The search determines the share of Ga replaced by Se at which the lattice parameter a of GaP (wurtzite) reaches 3.9023 Å to within 0.0020 Å, using PET-OMat-S calculations in UPET 0.3.1. The runs are restricted to 0, 4.17, 6.25 and 12.5 %.

Initially, at 12.5 %, the value is 3.9178 Å. A value above the target at the outermost setting leaves settings on one side only. The next, 4.17 %, yields 3.9019 Å. The result matches the target of 3.9023 Å within the tolerance, so the search ends after two runs.